Finding the biaxial strain in the (001) plane at which Zr2SiGeO8 (I-4) reaches a target band gap

Calculations with HSE06@PBE in GPAW 26.7.0 are used to find the biaxial strain in the (001) plane at which the band gap of Zr2SiGeO8 (I-4) equals 6.48 eV to within 0.01 eV. Relaxed structures were taken from a prior step with PBEsol. Within this work, runs are possible at -3, -2, -1 and 0 % and at no other settings.

The first run, at 0 %, gives 6.22 eV. Because the opening run already used the outermost setting and came out too low, the search could move in one direction only. The next run used -2 %, with the result 6.40 eV.

Linear estimation from the last two runs gives about -2.9 %. Of the available settings, -3 % lies nearest, and it yields 6.48 eV. With this value inside the tolerance, the search is complete after three runs.